# Finding the biaxial strain in the (001) plane that gives VCoSi (Pnma) the wanted in-plane stress

We looked for the biaxial strain in the (001) plane at which the in-plane stress of VCoSi (Pnma) comes to -6.9 GPa, give or take 1.0 GPa. All runs were done with PBEsol in the unnamed code. The available runs cover -3, -1.5, +1.5 and +3 %, and nothing in between or beyond.

The first run, at +1.5 %, gives 5.7 GPa.

The value so far is too high. Since more stretching needs more tensile stress, the next setting to try is -1.5 %, which gives -6.3 GPa. That counts as a match for the target, and the search ends here after two runs.